Screening crystals that contain zinc for a wanted minimum direct gap

This search goes through 9 crystals that contain zinc to find one with a minimum direct gap of 1.44 eV, within 0.10 eV. The minimum direct gap is calculated for one candidate at a time, using PBEsol in VASP. Earlier calculations give the volume per atom for each candidate:

```
candidate   structure  volume per atom (Å³)
ZnCdBi4Se8         C2                 27.75
Zn3Pb3SeS5       P3m1                 25.73
MgZn3O4         I-42m                 11.84
Zn3CdSeS3          Pm                 21.33
Zn3BeTe4         P3m1                 26.48
ZnSi2SnO6        C2/c                 13.40
Zn2SiGeAs4         Pc                 21.90
CaZnCd2F8        Immm                 14.50
Zn3HgSe2S2       Pmm2                 22.25
```

In earlier results for crystals that contain zinc, the crystals with a smaller minimum direct gap were mostly the ones with a larger volume per atom, so we use the volume per atom to guide the search. The first candidate, Zn3HgSe2S2, gives 0.65 eV. To bring the value up, we choose a crystal with a smaller volume per atom, namely Zn3CdSeS3 (21.33 Å³). The result is 1.50 eV. The result falls inside the tolerance, so this crystal is the one we were after.